Which of 10 crystals that contain arsenic has a formation energy of -0.5234 eV/atom, within 0.0300 eV/atom? The formation energy is calculated with GAM in VASP, one candidate at a time. Earlier calculations give the mean nearest-neighbour distance of each candidate:

```
candidate,mean nearest-neighbour distance (Å)
Sr2Au2AsP (P-6m2),2.850
Cd2GeSnAsP3 (P1),2.459
SrCa2AsN (P4/mmm),2.659
Al6Sb2AsP3 (P3m1),2.446
SrPtAs (P6_3/mmc),2.805
Cd2Ge2AsP3 (C2),2.431
Al7Sb3As4 (R3m),2.550
SrRhAs (P6_3/mmc),2.765
In6Sb2AsP3 (P3m1),2.658
Ga6Sb2AsP3 (P3m1),2.464
```

Earlier results for crystals that contain arsenic suggest that a larger mean nearest-neighbour distance usually comes with a lower formation energy. The search uses this.

For Cd2Ge2AsP3, the first candidate, the formation energy comes out as -0.0173 eV/atom.

The result exceeds the target, so a crystal with a larger mean nearest-neighbour distance follows. SrCa2AsN, with 2.659 Å, gives -0.5327 eV/atom.

That matches -0.5234 eV/atom within the tolerance. The search stops after two runs.